For GaAlAs2 (P3m1), the strain along [0001] under uniaxial stress is adjusted until the density comes to 4.399 g/cm³, within 0.005 g/cm³. The density is calculated with revTPSS in VASP. Runs are available only at 0, +1.2, +2.4 and +3.6 %.

Run one is at +1.2 % and gives 4.436 g/cm³. The last result was too high. The next setting was chosen on the side indicated by a known effect. That effect is that stretching a crystal usually lowers its density. With +2.4 %, the value is 4.402 g/cm³. This value lies close enough to the target of 4.399 g/cm³. The search is complete.